Selecting from films with (0001) faces by ionisation energy

Which of 10 films with (0001) faces has an ionisation energy of 5.858 eV, within 0.100 eV? The ionisation energy is calculated for one candidate at a time with PBEsol in VASP. For each candidate, earlier calculations provide the band gap:

```
candidate       crystal structure                              film  band gap (eV)
TiZnO3(0001)                  R-3                             4.6 Å          2.771
CaMg2Sb2(0001)                  –            8 Å, Mg at the surface          1.431
Al5InO9(0001)                   –           13 Å, In at the surface          2.042
Si4F(0001)                      –  13 Å, H-capped, F at the surface          0.458
InCu3O2(0001)                R-3m                            13.1 Å          0.267
Rb3Sb(0001)              P6_3/mmc                            16.7 Å          0.233
Gd2O3(0001)                 P-3m1                            11.7 Å          2.990
SnO2(0001)                 P3_121                            12.5 Å          1.511
Bi(0001)                     R-3m                             3.9 Å          0.473
Sn(0001)                 P6_3/mmc                   7.5 Å, H-capped          0.292
```

In earlier results for films with (0001) faces, those with a larger band gap were mostly the ones with a higher ionisation energy. This is used to pick the next candidate.

1. First comes Al5InO9(0001), whose ionisation energy comes out as 4.477 eV.
2. The next candidate, Gd2O3(0001), has a larger band gap (2.990 eV), as the last result was too low. It gives 5.853 eV.

That is close enough to 5.858 eV, so the search stops after two runs.